### Candidates among crystals that contain tantalum for a required effective electron mass

The question is which of 9 crystals that contain tantalum has an effective electron mass of 1.35 mₑ, within 0.04 mₑ. Candidates were calculated one after another with PBE using VASP 6.6.1. The structures used had been relaxed beforehand with LDA. The band gap of each candidate, as known from earlier calculations, is listed in the following table.

```
candidate            band gap (eV)
LaTaO4 (Cmc2_1)               3.38
Ca2TaBiO6 (I4/m)              2.41
Na2Li2TaNb3O12 (R3)           3.23
TaPb2BiO6 (I4/m)              1.25
TaSn2BiO6 (I4/m)              1.09
Sr2TaBiO6 (I4/m)              2.59
LaYTa2O8 (C2)                 4.12
TaNbO5 (Pmc2_1)               2.77
Ta3SbO10 (Pmm2)               1.58
```

For crystals that contain tantalum, earlier results indicate that the effective electron mass is mostly larger where the band gap is larger. This was taken into account when the candidates were chosen.

First, Ta3SbO10 was calculated, yielding an effective electron mass of 0.61 mₑ.

As the value fell short of the target, LaTaO4, whose band gap is larger at 3.38 eV, was calculated next and gave 1.22 mₑ.

A straight line through the last two results places the target at a band gap of about 3.76 eV. Of the remaining candidates, LaYTa2O8 comes nearest (4.12 eV), and it gave 1.36 mₑ.

At 1.36 mₑ, the result for LaYTa2O8 meets the target, and the search was concluded after three runs.